### Matching a set Debye temperature within elemental crystals

Question: which of 13 elemental crystals has a Debye temperature of 524.7 K, within 20.0 K? We calculate the Debye temperature with r2SCAN in VASP, one candidate at a time.

From earlier calculations, the mean nearest-neighbour distance of each candidate is already known:

| candidate | mean nearest-neighbour distance (Å) |
|---|---|
| Si (Ia-3) | 2.317 |
| Cu (fcc) | 2.531 |
| Ge (Pm-3m) | 2.676 |
| Ti (bcc) | 2.816 |
| C (P4_32_12) | 1.571 |
| Si (Cmcm) | 2.340 |
| Ge (diamond) | 2.459 |
| Rh (hcp) | 2.679 |
| Ge (P4_2/mnm) | 2.457 |
| La (fcc) | 3.733 |
| Rh (fcc) | 2.690 |
| Tc (fcc) | 2.721 |
| Co (bcc) | 2.424 |

Earlier results on elemental crystals link the two properties. Where the mean nearest-neighbour distance is larger, the Debye temperature is mostly lower, and this guides which candidate to try. Tc first. Its Debye temperature is 484.2 K. Too low, so we go to a smaller mean nearest-neighbour distance: Rh (hcp) (2.679 Å), which gives 415.6 K. The rule of thumb fails for Rh (hcp): its result moves away from the target. The mean nearest-neighbour distance is not the whole story, and we keep going. Since that is too low, we pick a crystal with a smaller mean nearest-neighbour distance, namely Cu at 2.531 Å. It gives 371.6 K. Cu moves us away from the target instead of toward it. The mean nearest-neighbour distance alone does not settle it. We go on searching. Since that is too low, we pick a crystal with a smaller mean nearest-neighbour distance, namely Co at 2.424 Å. It gives 510.7 K. Co gives 510.7 K, which meets the target of 524.7 K. That took four runs.